## Matching a required mean nearest-neighbour distance within crystals that contain nitrogen

Among 13 crystals that contain nitrogen, which one has a mean nearest-neighbour distance of 2.05 Å to within 0.02 Å? I find out by calculating candidates one by one with r2SCAN, in the unnamed plane-wave code.

Known beforehand is the mean atomic mass of each candidate. It is listed here.

```
candidate	structure	mean atomic mass (u)
ZrHf2C2N	P-3m1	81
CaPCN	R3m	24
Ga2PN	Pmn2_1	46
Sc2AlN3	C2/c	26
Ga6As3PN2	P31m	59
Nb6C5N	C2/m	53
LaCN	C2/m	55
SiGe2SnN4	I-4	44
TaZnCdN3	C2/m	67
ZrVN2Cl	I-4m2	41
Si3N4	P6_3/m	20
HfTi2NbN4	P4/mmm	53
PNO	I2_12_12_1	20
```

The choice is guided by a trend seen earlier for crystals that contain nitrogen. Where the mean atomic mass is higher, the mean nearest-neighbour distance is mostly larger as well.

A first calculation, for HfTi2NbN4, gives a mean nearest-neighbour distance of 2.15 Å.

To bring the value down I take SiGe2SnN4, whose mean atomic mass of 44 u is lower. It yields 1.94 Å.

Drawing a straight line through the two latest results, I expect the target at a mean atomic mass of roughly 49 u. Among those left, Ga2PN, at 46 u, is nearest, and I obtain 2.06 Å.

So this is the crystal the search was meant to find.